Among 12 crystals that contain oxygen, the aim was to find one with a maximum lasting d-shell moment of 0.99 μB, within 0.07 μB. Each candidate was calculated separately with PBEsol+DMFT in w2dynamics. For the geometry, structures that had previously been relaxed with r2SCAN were used. The calculations assume a paramagnet at 600 K.

From earlier calculations, the maximum instantaneous d-shell moment of every candidate was already known. These values are listed below.

```
candidate     structure  max. instantaneous moment of a d shell (μB)
TiO2             P2_1/c                                        1.162
VInO4              P2/c                                        1.454
ScNiO3             R-3c                                        1.366
TiBiO3             R-3c                                        1.281
HfVO4           P-42_1m                                        1.534
La2NiO4          I4/mmm                                        1.880
Mo3PbO8            Immm                                        1.772
NiMoO3              R-3                                        1.838
MoPb3O8            Immm                                        1.570
ZnGa2In2CuO8         Pm                                        0.967
RuO3             P6_322                                        1.680
MnBiO3              R3m                                        4.002
```

Among crystals that contain oxygen, a larger maximum instantaneous d-shell moment had mostly come with a larger maximum lasting d-shell moment in earlier results, so this trend was followed when picking candidates.

1. The first calculation was for NiMoO3, and the result was 1.73 μB.
2. The value was too high. The next candidate therefore had a smaller maximum instantaneous d-shell moment: TiBiO3, with 1.281 μB, which gave 0.31 μB.
3. A straight line through the last two results put the target at a maximum instantaneous d-shell moment of about 1.548 μB. Of the remaining candidates, HfVO4 came closest, with 1.534 μB, and it gave 0.95 μB.

This crystal was therefore the one sought, found after three runs.